Calculations with MACE-MPA-0 in MACE are used to search 8 crystals that contain caesium for one with a Young's modulus of 18.35 GPa, within 0.40 GPa. Only one candidate is calculated at a time.

For each candidate, the volume per atom has been calculated previously. These values are collected in the table.

```
candidate,structure,volume per atom (Å³)
CsInS2,I4/mcm,32.08
Cs2NaLaCl6,P4/mmm,35.30
CsTlI2,P4/mmm,44.55
CsBaI2Cl,P4/mmm,56.87
CsNa2Bi,Heusler,35.42
CsSrI2Cl,P4/mmm,48.22
CsPbI2Cl,P4/mmm,47.57
CsCaI2Cl,P4/mmm,43.01
```

Among crystals that contain caesium, a larger volume per atom has mostly been found to go with a lower Young's modulus. The choice of candidates is guided accordingly.

A first calculation is made for CsCaI2Cl, giving 23.00 GPa. The value lies above the target. A candidate with a larger volume per atom is therefore needed, and CsSrI2Cl, with 48.22 Å³, is calculated, giving 17.53 GPa. From a linear estimate based on the last two results, the target should be met at a volume per atom near 47.44 Å³. The closest candidate left is CsPbI2Cl, with 47.57 Å³, for which 18.56 GPa is obtained. The search is concluded here, as this crystal gives the required value.